## Candidates for a given ionisation energy among films with (110) faces

It is to be found which of 12 films with (110) faces reaches an ionisation energy of 4.6 eV to within 0.1 eV. For this, PBEsol calculations in Quantum ESPRESSO 7.5 are run on one candidate at a time. The mean nearest-neighbour distance of each candidate, as known from earlier calculations, is listed in the following table.

| candidate | crystal structure | film | mean nearest-neighbour distance (Å) |
|---|---|---|---|
| ZnBeO2(110) | I-42d | 4.5 Å | 1.64 |
| HgSe(110) | zinc blende | 8.8 Å | 2.59 |
| SrTe(110) | rock salt | 4.7 Å | 3.14 |
| CaC2(110) | I4/mmm | 10.8 Å | 1.69 |
| SiO2(110) | rutile | 11.9 Å | 1.73 |
| GaSb(110) | zinc blende | 10.8 Å | 2.63 |
| Y2ScInN4(110) | P4mm | 4.7 Å | 2.22 |
| Sc4AlN5(110) | I4/m | 9.8 Å | 2.09 |
| In2Si2O7(110) | C2/m | 5.2 Å | 1.72 |
| Na2ZnGeO4(110) | C222_1 | 10.9 Å | 1.90 |
| ZrPtSi(110) | half-Heusler | 10.7 Å | 2.55 |
| GaP(110) | zinc blende | 9.6 Å | 2.34 |

Among films with (110) faces, a larger mean nearest-neighbour distance has mostly been found together with a lower ionisation energy in earlier results. The choice of the next candidate is guided by this.

A first calculation was made for SiO2(110), giving 8.0 eV. Since the result was too high, GaSb(110) was chosen next for its larger mean nearest-neighbour distance of 2.63 Å. A value of 4.5 eV was obtained. This crystal is therefore taken to be the one sought, and the search is concluded after two runs.